For TaMo3S8 (Imm2), at which strain along [001] under uniaxial stress does the volume per atom come to 17.62 Å³ within 0.01 Å³? This is settled by PBE+D3(BJ) calculations in VASP 6.6.1. We can run at -1, -0.5, 0, +0.5 and +1 % and at no other settings.

At 0 % the calculation returns 17.57 Å³.

Because stretching a crystal usually gives it more volume, and the current value is too low, +0.5 % is the setting to try next. It gives 17.62 Å³.

Inside the tolerance, so no further runs are needed. Two runs in all.